Among 9 crystals of space group Imm2, which one has a formation energy of -0.223 eV/atom, within 0.020 eV/atom? We calculate the formation energy one candidate at a time with PBE+D4 in CP2K 2026.2.

Each candidate's volume per atom is already known from earlier calculations, and the table below lists them:

```
candidate  volume per atom (Å³)
Ga3AsN2                    14.6
Al3AsN2                    13.3
In3AsN2                    19.4
GaIn4Sb5                   33.9
In3AsP2                    26.7
Al3AsP2                    21.1
Al3SbPN                    18.5
AlGa2As2N                  18.2
In3SbP2                    28.6
```

What guides the choice is a trend in earlier results for crystals of space group Imm2: where the volume per atom is larger, the formation energy is mostly higher too.

First up is Al3AsP2, which gives -0.550 eV/atom. We're below the target, so we pick In3SbP2, whose volume per atom of 28.6 Å³ is larger. That gives -0.127 eV/atom. Following a straight line through the last two results lands at a volume per atom near 26.9 Å³. In3AsP2, at 26.7 Å³, is the nearest remaining match, and it gives -0.193 eV/atom. We were aiming for -0.223 eV/atom, and combining everything computed so far with the rule we searched by, the wanted crystal should have a volume per atom between 21.1 Å³ and 26.7 Å³. The trouble is that no untried candidate lies in that range. Across three runs, the closest value was -0.193 eV/atom, for In3AsP2.